Among 14 crystals of three elements, one was sought with an elastic constant C11 of 146.3 GPa, within 10.0 GPa. The PBE calculations, run in VASP, took one candidate at a time. The mean nearest-neighbour distance of the candidates had been calculated before, and the values appear in the table below.

| candidate | mean nearest-neighbour distance (Å) |
|---|---|
| ZnCo3Si5 (P3m1) | 2.31 |
| Y3PbC (Pm-3m) | 2.66 |
| Al5GaN6 (P31m) | 1.91 |
| Sr2Ta2O7 (Fd-3m) | 2.10 |
| SiGeO4 (P-42_1m) | 1.80 |
| Fe2Ni9Pt (P-3m1) | 2.49 |
| Mg4CdSe5 (R3m) | 2.60 |
| TaNbN2 (P-6m2) | 2.23 |
| In5AsP4 (R3m) | 2.59 |
| ZnGeCl6 (R-3) | 2.37 |
| CsTlBr2 (P-3m1) | 3.49 |
| SnPbTe2 (P4/mmm) | 3.24 |
| TiInO3 (cubic perovskite) | 2.12 |
| ZrSiC2 (P3m1) | 2.01 |

For crystals of three elements, earlier results suggested that a larger mean nearest-neighbour distance usually meant a lower elastic constant C11, so the search followed that lead.

The search began with Al5GaN6, which gave 365.3 GPa. Too high, and the search moved to a larger mean nearest-neighbour distance, choosing In5AsP4 (2.59 Å), which gave 103.0 GPa. Joining the last two results with a straight line suggested a mean nearest-neighbour distance near 2.48 Å. Fe2Ni9Pt, at 2.49 Å, was the nearest remaining choice and gave 346.3 GPa. That was where the search stopped. Both the earlier results and the guiding rule pointed to a mean nearest-neighbour distance between 2.49 Å and 2.59 Å, but none of the remaining candidates sat in that window. In5AsP4 had come closest, at 103.0 GPa.